At which pressure does ScAl2InO6 (P-3m1) reach a minimum direct gap of 3.198 eV, within 0.010 eV? I worked this out with PBEsol calculations in FLEUR. For the setting itself, the options are limited to 0, 3, 6 and 9 GPa.

The first run, at 0 GPa, gave 3.102 eV.

Because the starting run was at the edge of the settings and fell short, the candidates narrowed to one side. Running 3 GPa gave 3.203 eV.

This lands close enough to the target of 3.198 eV, and the search ended after two runs.